Target: a density of 4.713 g/cm³, within 0.100 g/cm³. The candidates are 13 crystals that contain sulfur. We run PBEsol calculations in VASP 6.6.1, one crystal after another. For all candidates, the mean atomic mass is known in advance:

```json
[
  {"candidate": "Li6Sb2SeS5 (P1)", "mean atomic mass (u)": 37.5},
  {"candidate": "CrAgS2 (P-3m1)", "mean atomic mass (u)": 56.0},
  {"candidate": "In2CuAuS4 (I-4)", "mean atomic mass (u)": 77.3},
  {"candidate": "TiNbS4 (R-3m)", "mean atomic mass (u)": 44.8},
  {"candidate": "CrS2 (Pa-3)", "mean atomic mass (u)": 38.7},
  {"candidate": "Sr2PtSO6 (C2/m)", "mean atomic mass (u)": 49.8},
  {"candidate": "ZnHgS2 (R3m)", "mean atomic mass (u)": 82.5},
  {"candidate": "ZnPb3SeS3 (Pm)", "mean atomic mass (u)": 107.8},
  {"candidate": "NaCuH2S2 (Pm)", "mean atomic mass (u)": 25.4},
  {"candidate": "Bi2S3 (R-3m)", "mean atomic mass (u)": 102.8},
  {"candidate": "TiP2S6 (Fdd2)", "mean atomic mass (u)": 33.6},
  {"candidate": "Sn2SeS (Pmm2)", "mean atomic mass (u)": 87.1},
  {"candidate": "Al4Te2SeS (Cm)", "mean atomic mass (u)": 59.3}
]
```

For crystals that contain sulfur, earlier results link mean atomic mass and density. A higher mean atomic mass usually means a higher density. The choice follows that link. The search begins with Sr2PtSO6, which gives 5.921 g/cm³. This is too high. So we pick a crystal with a lower mean atomic mass: TiP2S6, at 33.6 u. It gives 2.166 g/cm³. A straight line through the last two points hits the target near a mean atomic mass of 44.6 u. The best remaining match is TiNbS4, at 44.8 u. Its result is 4.688 g/cm³. This crystal matches the target within the tolerance. The search is done.